The aim is to find the share of Co replaced by Ni at which the density of states near the Fermi level of Hf3Co2Si3 (Cmcm) reaches 0.63 states/eV per atom, within 0.01 states/eV per atom. This is determined by calculations with r2SCAN in the unnamed plane-wave code. The setting can take only the values 0, 25, 50, 75 and 100 %, and no others are available for calculation.

The initial run is made at 75 % and gives 0.49 states/eV per atom. The value lies below the target. To establish the direction, a second run is made at 50 %, with the result 0.56 states/eV per atom. A linear estimate from the last two runs places the target near 25 %. The closest available setting is 25 %, which gives 0.62 states/eV per atom. As this is within the tolerance of the target value, no further runs were made. The search required three runs.